The following runs, performed with MACE-MPA-0 in MACE, seek the biaxial strain in the (100) plane that brings the density of AgInTe2 (I-42d) to 5.66 g/cm³, with a tolerance of 0.01 g/cm³. Calculations are available only at the following settings: -2.4, -1.6, -0.8 and 0 %.

The initial setting is -0.8 %, and the corresponding result is 5.68 g/cm³. So far the result is too high. It is known that stretching a crystal usually lowers its density. The search therefore moves to 0 %, which yields 5.65 g/cm³. With this result inside the tolerance, the search is complete after two runs. If the runs are interpolated, a value of precisely 5.66 g/cm³ corresponds to a setting of approximately -0.267 %.